The question is which of 13 crystals that contain copper has a maximum zone-centre phonon frequency without LO shift of 301.8 cm⁻¹, within 20.0 cm⁻¹. The maximum zone-centre phonon frequency without LO shift is calculated with SevenNet-l3i5 in SevenNet, one candidate at a time. Values of the mean nearest-neighbour distance from earlier calculations are available for all candidates and are given in the table.

```
candidate   structure  mean nearest-neighbour distance (Å)
CrCuF4           Cmmm                               2.0038
Cu2As2O7           C2                               1.7540
InCuF4           R-3m                               2.2220
LaInCu2O4        C2/m                               1.9505
MgCuP            Pnma                               2.4723
CoNiCu2            Cm                               2.4751
GaNiCuAu        F-43m                               2.6238
Ni3Cu3Sn2        R-3m                               2.5487
AlCuSb4O12       P2/m                               2.0200
Al3Cu3Rh2       P-6m2                               2.4843
CoCu            P-3m1                               2.4840
CuIr        CsCl type                               2.5770
Sc3AlCu2O8       R-3m                               1.9884
```

The choice was guided by earlier results for crystals that contain copper, in which a larger mean nearest-neighbour distance usually accompanied a lower maximum zone-centre phonon frequency without LO shift. The first candidate is Cu2As2O7, whose maximum zone-centre phonon frequency without LO shift comes out as 816.5 cm⁻¹. The result lies above the target, and the search moves to a larger mean nearest-neighbour distance. For Ni3Cu3Sn2 (2.5487 Å) the calculation yields 226.5 cm⁻¹. A straight line through the last two results puts the target at a mean nearest-neighbour distance of about 2.4473 Å. Of the remaining candidates, MgCuP comes closest with 2.4723 Å, and it gives 296.2 cm⁻¹. This crystal is therefore the one that was sought, and the search ended there.